From a set of 14 crystals that contain zinc, a crystal with a minimum direct gap of 1.18 eV, within 0.08 eV, is to be found by successive r2SCAN+SOC calculations with the unnamed code. The following table lists the candidates together with their formation energy, taken from earlier calculations.

```
candidate          formation energy (eV/atom)
ZnHg2Te3 (C2)                         -0.2579
ZnWN2 (P6_3/mmc)                      -0.3943
ZnAg2SiSe2S2 (C2)                     -0.5152
ZnPbSeS (R3m)                         -0.5760
ZnHgS2 (P6_3mc)                       -0.5913
ZnAlPSe (R3m)                         -0.7876
ZnBeTe2 (I-42d)                       -0.4979
ZnCu2SiSeS3 (Cm)                      -0.6360
HgZnTe2 (P6_3mc)                      -0.3698
HfZnCu2Se4 (I-4)                      -0.7459
ZrZnSeC (P3m1)                        -0.0943
Zn3SeS2 (Imm2)                        -0.9405
ZnAu2SiSe2S2 (C2)                     -0.3537
ZnCdHgSe3 (P3m1)                      -0.6008
```

In previous results for crystals that contain zinc, the formation energy and the minimum direct gap tend to move in opposite directions, so a higher formation energy is taken to indicate a smaller minimum direct gap when candidates are selected.

1. Calculation of the first candidate, ZnAlPSe, gives 2.57 eV.
2. The result lies above the target, and the next candidate is therefore ZnAu2SiSe2S2, whose formation energy is higher at -0.3537 eV/atom. A value of 1.16 eV is obtained.

The target of 1.18 eV is thus met by this crystal, and no further candidates were examined.